# Adjusting the share of P replaced by As to set the maximum zone-centre vibration frequency of AlP (R-3m)

This section asks which share of P replaced by As gives AlP (R-3m) a maximum zone-centre vibration frequency of 414.32 cm⁻¹, within 3.00 cm⁻¹. Each run is a PBE calculation in GPAW 26.7.0. Runs can be carried out at 0, 25, 50, 75 and 100 % but not in between or beyond these settings.

The first run, at 75 %, gives 400.37 cm⁻¹. The value is below the target. One run alone cannot tell us the direction, so we try 100 % next and obtain 389.41 cm⁻¹.

A linear estimate from the last two results puts the target near 43 %. We therefore run at 50 %, the closest available setting, and obtain 414.22 cm⁻¹. The result falls within the tolerance, which completes the search in three runs.